For Nb2SeS3 (single layer), the question was at which share of Nb replaced by Mo its lattice parameter a would equal 3.3106 Å, within 0.0090 Å. It was answered with SevenNet-0 calculations run in SevenNet. No runs were possible at settings other than 0, 25, 50, 75 and 100 %.

The starting point was 25 %, where the value came out as 3.3524 Å.

The value exceeded the target, and one run alone gave no direction. A run at 50 % followed and gave 3.3085 Å.

This met the target within the tolerance. In all, two runs were made.

Exactly 3.3106 Å would have been reached at about 48.8 %, interpolating between the runs.